A search of crystals that contain aluminium for a given cohesive energy

The search covers 15 crystals that contain aluminium for a cohesive energy of 4.800 eV/atom ± 0.090 eV/atom. Each candidate is calculated separately with AFQMC in the unnamed code. Geometries come from an earlier relaxation with r2SCAN.

The table gives the known mean atomic mass of every candidate.

| candidate | mean atomic mass (u) |
|---|---|
| Al3InN4 (P-43m) | 31.47 |
| BeAl2SiAs4 (I-42m) | 48.84 |
| AlN (zinc blende) | 20.49 |
| AlSb (zinc blende) | 74.37 |
| LiAlO2 (R3m) | 16.48 |
| InAlN2 (P-4m2) | 42.45 |
| AlAs (wurtzite) | 50.95 |
| ZnAlPSe (R3m) | 50.58 |
| AlSbO3 (R3m) | 39.35 |
| Al2O3 (Cmc2_1) | 20.39 |
| GaAlN2 (Pmc2_1) | 31.18 |
| Be2AlCuS4 (I-42m) | 29.60 |
| BeAl2SiN4 (I-42m) | 18.39 |
| LiAlO2 (P4_12_12) | 16.48 |
| AlBiO3 (R3c) | 56.79 |

In earlier results for crystals that contain aluminium, the mean atomic mass and the cohesive energy mostly move in opposite directions. A candidate with a higher mean atomic mass is therefore expected to have a lower cohesive energy.

First run: Al3InN4, giving 5.256 eV/atom. The result is above target. Next is AlSbO3, with a higher mean atomic mass of 39.35 u, giving 5.219 eV/atom. The value is too high. ZnAlPSe, whose mean atomic mass is higher at 50.58 u, gives 3.584 eV/atom. Linear estimate: mean atomic mass near 42.23 u. The nearest remaining candidate, InAlN2 at 42.45 u, gives 4.739 eV/atom. The target is met within the tolerance, and this crystal ends the search.